Screening crystals that contain silicon for a wanted longitudinal speed of sound

We look among 11 crystals that contain silicon for a longitudinal speed of sound of 7.337 km/s within 0.100 km/s, calculating one candidate after another with SevenNet-l3i5 in SevenNet.

From earlier calculations, the candidates have the following volumes per atom.

```
candidate	structure	volume per atom (Å³)
TiIrRu2Si4	Pm	13.62
NbSi2C3	Imm2	11.57
Na4SiGeS5O	Cm	23.38
ZrSi	Cmcm	17.84
HfSiGeSnO8	Imm2	10.72
TiTaNbSi6	P2	14.57
SiGe3N4O2	P1	13.63
ZrTiSi2N4O2	P1	14.93
SiGe2Sn3	P3m1	28.79
HfSi2SnO8	P-1	10.15
TaW3Si5	Cm	14.71
```

Earlier results for crystals that contain silicon show that those with a larger volume per atom mostly have a lower longitudinal speed of sound. This guides the choice.

Na4SiGeS5O comes first and yields 4.327 km/s.

The result is too low. HfSiGeSnO8, with the smaller volume per atom of 10.72 Å³, follows and gives 7.366 km/s.

The result meets 7.337 km/s within the tolerance, and this crystal is the one looked for.